We determine at what share of P replaced by As the mean nearest-neighbour distance of AlP (zinc blende) comes to 2.381 Å within a tolerance of 0.004 Å. The calculations are carried out with PBEsol+D3(BJ) in VASP. Only the settings 0, 25, 50, 75 and 100 % are admissible in the runs, which means that the search proceeds over these values alone.

The first run, at 0 %, gives 2.350 Å. The extreme setting used in the first run produced a value that was too low, which leaves only one side of the range open. The run with 25 % follows and gives 2.365 Å. From a straight line through the last two points, the target should lie at about 52 %. The closest setting that can be used is 50 %, which yields 2.380 Å. The result therefore agrees with the target of 2.381 Å within the tolerance, and no further runs are needed.